Which of these 11 crystals of three elements reaches a minimum direct gap of 1.4 eV, within 0.1 eV? We find out by running r2SCAN in VASP 6.6.1 on one candidate after another. For the structures, we relied on a prior relaxation with HSE06+D3. We start from the known mean atomic mass of each candidate:

```
candidate  structure  mean atomic mass (u)
InGeTe3          R-3                   114
Bi2Te2Se        R-3m                   150
Al2Cd2Se5      P-3m1                    75
H11C16N3         P-1                     8
AsOF              Cc                    37
Mg2Al2Se5      P-3m1                    55
Ca2Al2Se5      P-3m1                    59
Zn2Al2Se5      P-3m1                    64
SiBiTe3          R-3                   124
Sn4TeS7         P3m1                    69
Bi2TeSe2        R-3m                   141
```

We can use a trend from earlier results. For crystals of three elements, the minimum direct gap is mostly smaller where the mean atomic mass is higher. The first candidate is InGeTe3, and its minimum direct gap comes out as 1.0 eV. That is too low, so next we take a crystal with a lower mean atomic mass: Al2Cd2Se5, whose mean atomic mass is 75 u. It gives 1.0 eV. The value is too low. Going to a lower mean atomic mass, the next candidate is Zn2Al2Se5 at 64 u, giving 1.0 eV. Too low, so we move to a lower mean atomic mass and try Mg2Al2Se5 (55 u), which gives 1.9 eV. Drawing a straight line through the two latest results, we expect the target near a mean atomic mass of 60 u. We take Ca2Al2Se5 (59 u) and get 1.3 eV. This crystal meets the target, and we stop after five runs.